The task: among 9 crystals of space group Imm2 that contain nitrogen, find one with a Young's modulus of 311.15 GPa, give or take 5.00 GPa. Each candidate is calculated separately with MACE-MPA-0, using MACE 0.3.16.

The table below lists the formation energy of each candidate, known from earlier calculations.

| candidate | formation energy (eV/atom) |
|---|---|
| Hf3MoN2 | -1.07 |
| ZrTiCrN3 | -1.26 |
| Hf2Ti2NbN5 | -1.63 |
| ZrHfTi2NbN5 | -1.60 |
| HfTi3NbN5 | -1.62 |
| Zr3MoN2 | -1.03 |
| Ga3Fe3N4Cl4 | -0.26 |
| Hf2Ti2TaN5 | -1.62 |
| Ti3MoN2 | -1.12 |

For crystals of space group Imm2 that contain nitrogen, earlier results show the formation energy and the Young's modulus mostly moving in opposite directions, so a higher formation energy suggests a lower Young's modulus. That guides our choice. First up is Hf3MoN2, with a result of 215.57 GPa. Being below the target, the result points to a lower formation energy. For ZrHfTi2NbN5 (formation energy -1.60 eV/atom), the calculation gave 310.93 GPa. So this crystal is the one we were looking for.